Which of 10 crystals that contain silicon has a transverse speed of sound of 3.573 km/s, within 0.100 km/s? The transverse speed of sound is calculated for one candidate at a time, with rigid-ion Morse in LAMMPS. Listed below, for each candidate, is the mean nearest-neighbour distance as obtained in earlier calculations.

| candidate | structure | mean nearest-neighbour distance (Å) |
|---|---|---|
| Zr2TiSi3O12 | P2 | 1.67 |
| SiGe3O8 | P2/m | 1.86 |
| SiO2 | P3_221 | 1.59 |
| SnSiO4 | P-3m1 | 1.73 |
| TiSi2GeO8 | Immm | 1.84 |
| Si2GeSnO8 | P-1 | 1.83 |
| Mg3ZnSiGeO8 | P3m1 | 1.77 |
| SrZnSi2O6 | C2/c | 1.73 |
| SiGeSn2O8 | P2_1 | 1.90 |
| Zr2TiSiO8 | I-4 | 1.80 |

A trend known from earlier results for crystals that contain silicon was used: a larger mean nearest-neighbour distance mostly goes with a higher transverse speed of sound.

1. The calculation for the first candidate, SiGe3O8, yields 5.256 km/s.
2. Since the value is too high, a candidate with a smaller mean nearest-neighbour distance is chosen. SrZnSi2O6 (1.73 Å) gives 3.623 km/s.

The target of 3.573 km/s is matched within the tolerance by this crystal, and the search was closed after two runs.